Here we search 10 crystals that contain phosphorus for a band gap of 0.54 eV, allowing 0.04 eV. The calculations use LDA in Elk and treat one candidate at a time. The crystal structures were not relaxed with the same method. That step had already been done with PBE.

Each candidate comes with a known mean atomic mass, listed here.

```
candidate         mean atomic mass (u)
K4Li2AsP (Amm2)                   34.5
TaNbP2 (Imm2)                     84.0
NaSrP (P-62m)                     47.2
AlGaInP3 (Cm)                     50.7
Ga2AsP (P3m1)                     61.3
AlGa2SbP2 (P3m1)                  58.4
SnP (rock salt)                   74.8
Sn2AsP (P4/mmm)                   85.8
SrCd2P2 (P-3m1)                   74.9
Ga3SbAsP (Cm)                     72.8
```

In earlier results for crystals that contain phosphorus, crystals whose mean atomic mass is higher mostly have a band gap that is smaller. This gives us a reasonable order in which to try the candidates.

We begin with AlGaInP3, which gives 1.27 eV. Since the value is too high, the next candidate should have a higher mean atomic mass. We take SrCd2P2, with 74.9 u, which gives 0.51 eV. Since this falls within the tolerance, this crystal is the answer, found after two runs.